Question: at which biaxial strain in the (001) plane does MgO (rock salt) reach a minimum direct gap of 4.18 eV, to within 0.02 eV? The answer comes from PBE calculations run in Quantum ESPRESSO 7.5. Runs exist for -1.2, 0, +1.2 and +2.4 % and for no other settings.

At -1.2 %, the first result is 4.64 eV. An extreme setting was tried first. The value there is too high. Only one direction is left open. Setting +1.2 % is run next. It yields 4.34 eV. Going by a straight line through the last two runs, the target should be at about +2.5 %. Running at the nearest setting, +2.4 %, gives 4.17 eV. This is close enough to the target of 4.18 eV, and the search ends after three runs.